The lattice parameter b of Si3Sn5 (Cm) as a function of share of Sn replaced by C: locating the target

This part of the work searches over share of Sn replaced by C for Si3Sn5 (Cm) until its lattice parameter b matches 4.32 Å to within 0.01 Å, using PET-MAD-S 1.6 calculations in UPET 0.3.1. We can carry out the calculations at 0, 5, 10 and 20 %, and at no other settings.

We started at 0 % and got 4.34 Å. A value that is too high from the very end of the range narrows things down to one side. Our next run therefore used 5 %, and it returned 4.28 Å. Settings 0 % and 5 % are neighbours, and the target of 4.32 Å lies between their results, but neither result is within the tolerance. The closest is 0 %, with 4.34 Å. A straight line between the two results reaches 4.32 Å at about 1.7 %.